Calculations with r2SCAN in VASP are used to find at which strain along [110] under uniaxial stress the volume per atom of Al2SbAs (P4/mmm) comes to 21.17 Å³, within 0.02 Å³. Runs are possible only at -1.2, 0, +1.2 and +2.4 %.

We start at -1.2 %. The result is 20.92 Å³. The last result is too low, and stretching a crystal usually gives it more volume. The next setting is +1.2 %. It yields 21.17 Å³. The result meets the target of 21.17 Å³ within the tolerance. The search ends after two runs.